Screening of crystals that contain fluorine for a prescribed band gap

Using VASP 6.6.1 and r2SCAN+rVV10, the band gap is calculated for candidates from a set of 9 crystals that contain fluorine, one at a time, until a value within 0.2 eV of 4.4 eV is found. Structural relaxation was performed separately, with PBE+D3(BJ).

For guidance, the previously known mean atomic mass of each candidate is listed.

```
candidate  structure  mean atomic mass (u)
SbI3Cl2F6        P-1                  57.3
AsF5            I4/m                  28.3
HgF2          rutile                  79.5
BiF5            I4/m                  50.7
Au2IF           Amm2                 135.0
WPF            P-6m2                  77.9
AgF2          P2_1/c                  48.6
SnF4          I4/mmm                  38.9
CdF2          rutile                  50.1
```

Among crystals that contain fluorine, a higher mean atomic mass has mostly gone with a smaller band gap in earlier results. The next candidate is chosen on this basis. The search begins with HgF2, which gives 1.8 eV. Below target. Selecting a lower mean atomic mass: AsF5, mean atomic mass 28.3 u, result 4.4 eV. The result agrees with the target of 4.4 eV within the tolerance. This crystal is therefore the one sought, found after two runs.